# Screening crystals of space group C2 for a target band gap

mBJ calculations in VASP 6.6.1, one candidate at a time, are used to find which of 10 crystals of space group C2 reaches a band gap of 6.02 eV within 0.20 eV. Geometries come from an earlier relaxation with r2SCAN.

The table gives the known mean atomic mass of every candidate.

<table>
<tr><th>candidate</th><th>mean atomic mass (u)</th></tr>
<tr><td>Cs2GePbO4</td><td>76.21</td></tr>
<tr><td>LaYTa2O8</td><td>59.81</td></tr>
<tr><td>LuYGe2O7</td><td>47.38</td></tr>
<tr><td>LuScSi2O7</td><td>35.28</td></tr>
<tr><td>CaAlInTe2S2</td><td>71.60</td></tr>
<tr><td>Rb2GePbO4</td><td>64.35</td></tr>
<tr><td>K2GePbO4</td><td>52.75</td></tr>
<tr><td>AlInCdTe2S2</td><td>81.93</td></tr>
<tr><td>CaAgAuSiS4</td><td>62.66</td></tr>
<tr><td>Cu5Ag3O4</td><td>58.78</td></tr>
</table>

Among crystals of space group C2, a higher mean atomic mass has mostly gone with a smaller band gap in earlier results, and this guides the search. The first candidate, Cu5Ag3O4, gives 0.76 eV. Since the value lies below the target, we turn to LuScSi2O7, whose mean atomic mass is lower at 35.28 u. It gives 5.96 eV. This crystal meets the target of 6.02 eV, ending the search after two runs.